The question is which of 11 crystals that contain nitrogen has a band gap of 0.45 eV, within 0.10 eV. I calculate the band gap for one candidate at a time with r2SCAN+rVV10 in VASP 6.6.1. The table lists the known mean atomic mass of each candidate.

| candidate | mean atomic mass (u) |
|---|---|
| GaB2N3 (Fmm2) | 22.23 |
| NbMoN2 (Pmm2) | 54.22 |
| GaB5PN5 (P3m1) | 18.73 |
| Hf3Mo3CN5 (P2/m) | 75.45 |
| NbN (I4_1md) | 53.46 |
| AlIn3N4 (P3m1) | 53.43 |
| NiH12N6O4 (C2/m) | 9.51 |
| BN (zinc blende) | 12.41 |
| Ga3B3SbN5 (P3m1) | 36.12 |
| LaInN2 (P4/mmm) | 70.44 |
| GaIn3N4 (P-43m) | 58.78 |

Guide for the search: among crystals that contain nitrogen, earlier results show that a higher mean atomic mass mostly comes with a smaller band gap. I begin with GaB2N3 and obtain a band gap of 3.31 eV. Since the result exceeds the target, I choose GaIn3N4, with a higher mean atomic mass of 58.78 u. It yields 0.28 eV. A straight line through the last two results puts the target at a mean atomic mass of about 56.73 u. Among the remaining candidates, NbMoN2 comes nearest (54.22 u). It gives 0.00 eV. With NbMoN2, the value moved away from the target. This shows that the mean atomic mass is not the only thing that counts. I continue. With the result below the target, I go to a lower mean atomic mass and calculate NbN (53.46 u). It gives 0.50 eV. The result is close enough to 0.45 eV, so this crystal is my answer.